### Strain along [110] under uniaxial stress and the band gap of AlAs (zinc blende)

G0W0@PBEsol calculations in VASP locate the strain along [110] under uniaxial stress that gives AlAs (zinc blende) a band gap of 1.636 eV, within 0.020 eV. These calculations use structures previously relaxed with PBEsol. We can run calculations only at -3.6, -2.4, -1.2 and 0 %.

A first calculation at 0 % returns 1.978 eV. The search opens at the extreme end of the range, and the result there is too high. That leaves settings on one side only. We run -2.4 % next and obtain 1.764 eV.

A linear estimate from the last two results points to roughly -3.8 %, so the next run goes to -3.6 %, the closest available setting, and returns 1.641 eV. The result lies within the tolerance, which ends the search after three runs.